**Search over share of C replaced by Ge for a chosen mean nearest-neighbour distance of C (diamond)**

For C (diamond), the share of C replaced by Ge is varied until the mean nearest-neighbour distance reaches 1.5486 Å within 0.0500 Å. Each run is a PBE calculation in the unnamed code. No values are stored for settings other than 0, 37.5, 50, 87.5 and 100 %.

Starting at 87.5 % gives a value of 2.2563 Å. At this point the value is too high. To find out which way to go, a run at 50 % is added, and it gives 1.9950 Å. Still short of the target, though in the right direction. Going on to 37.5 % gives 1.7827 Å. Since the direction was right but the step too small, 0 % comes next, with 1.5465 Å. With the target of 1.5486 Å met within the tolerance, the search ends. The value of 1.5486 Å itself would fall at about 0.3 %, by interpolation between the runs.